Question: at which pressure does the basal-plane product of resistivity and mean free path of La (hcp) reach 7.80 ×10⁻¹⁶ Ω m², within 0.20 ×10⁻¹⁶ Ω m²? I answer it with r2SCAN calculations in VASP. My calculations are restricted to 0, 2, 4 and 8 GPa, so the answer has to come from those runs.

The first setting I try is 4 GPa. Result: 9.48 ×10⁻¹⁶ Ω m². Too high. With a single run I cannot tell the direction, so I make a second run at 2 GPa, which gives 11.05 ×10⁻¹⁶ Ω m². Drawing a straight line through the last two results, I expect the target near 6.1 GPa. I run the closest setting, 8 GPa, and get 7.94 ×10⁻¹⁶ Ω m². That is within the tolerance, so I stop here after three runs.